Suppose we need the volume per atom of Al3Ga3SbAs5 (Cm) to be 24.6 Å³, within 0.1 Å³. We find the biaxial strain in the (001) plane that achieves this by calculating with r2SCAN in VASP at one setting after another. Runs were not possible at arbitrary settings. We could use -1, 0, +1 and +2 % and no others.

We begin at +1 % and obtain 24.2 Å³. The result so far is too low. Since stretching a crystal usually gives it more volume, the next setting should lie on the side that corrects this, so we ran +2 %, which gave 24.6 Å³. This result meets the target within the tolerance, so we stopped the search at this point.